The question is which of 10 crystals of space group P2 has a refractive index of 2.258, within 0.020. The refractive index is calculated with PBEsol in the unnamed code, one candidate at a time.

Known values of the band gap from earlier calculations are listed for all candidates.

```
candidate	band gap (eV)
LuTa2InO8	3.60
TaNbBi2O8	2.39
HfSiO4	4.67
Sc2TaNbO8	3.72
TaNbGa2O8	3.24
Hf3SnO8	3.75
HfSn3O8	2.24
TaNbIn2O8	3.38
Zr2Si3GeO12	4.27
SiGeO4	4.21
```

The choice of candidates relies on earlier results for crystals of space group P2. There, the refractive index mostly falls as the band gap rises. Those with a larger band gap mostly have a lower refractive index. The search starts with Zr2Si3GeO12. The calculated refractive index is 1.717. Since the value is too low, TaNbGa2O8 follows. Its band gap of 3.24 eV is smaller. The calculation gives 2.302. The target should lie near a band gap of 3.32 eV, by a straight line through the last two results. TaNbIn2O8 has 3.38 eV, the nearest value left. The calculation gives 2.269. Its value meets the target of 2.258 within the tolerance. The search stops with this crystal.